Using PBE in VASP, runs at several settings of the pressure are made until the lattice parameter c of LiLaTi2O6 (I-42m) lies within 0.0030 Å of 7.7980 Å. Calculations are available only at 0, 1.5, 3 and 4.5 GPa.

A first calculation at 0 GPa gives 7.8144 Å.

So far the value is too high. The next setting, 1.5 GPa, is chosen on the side indicated by the fact that pressure usually shortens the lattice parameters, and it gives 7.7972 Å. The result lies within the tolerance, so the search stops here.